We seek, among 11 crystals of space group I4/mmm, a crystal whose maximum zone-centre phonon frequency without LO shift is 178.60 cm⁻¹, to within 20.00 cm⁻¹. Candidates are calculated one after another with PET-OMat-S in UPET. We know the mean atomic mass of all candidates beforehand. It is given in the table.

| candidate | mean atomic mass (u) |
|---|---|
| Mg3H2Cl4 | 24 |
| Ni2Cu2Rh | 69 |
| Zr2TaN3 | 68 |
| LuGa2Ni2 | 86 |
| Sr3Rh2S7 | 58 |
| BaMnPb2 | 152 |
| MnFe3Pt4 | 125 |
| Ta2VC3 | 75 |
| Pt3W | 192 |
| Y2In3N5 | 59 |
| MnFe2Pt5 | 143 |

Among crystals of space group I4/mmm, a higher mean atomic mass has in earlier results mostly gone together with a lower maximum zone-centre phonon frequency without LO shift. The search draws on this tendency.

We begin with MnFe3Pt4, which gives 239.28 cm⁻¹. Since the value is too high, the next candidate should have a higher mean atomic mass. For BaMnPb2 (152 u), the result is 171.34 cm⁻¹. The tolerance is satisfied. The search ends with this crystal.